# LuAlO3 (R32): the share of Al replaced by Ga for a given band gap

At which share of Al replaced by Ga does the band gap of LuAlO3 (R32) reach 4.2 eV, within 0.1 eV? Calculations with PBE+D3(BJ) in CP2K 2026.2 answer this. The structures were relaxed with PBE before these calculations. The available settings are limited to 0, 25, 50, 75 and 100 %.

At 25 %, the first calculation gives 3.6 eV. The result is too low, and one run cannot show the direction. So the next run is at 75 %, which gives 3.0 eV. This moved the result away from the target. The next run goes the other way, to 0 %, and gives 4.2 eV. This meets the target of 4.2 eV. The search took three runs.

Each run above appears in the table below. The rows follow the order of the runs.

| share replaced (%) | band gap (eV) |
|---|---|
| 25 | 3.6 |
| 75 | 3.0 |
| 0 | 4.2 |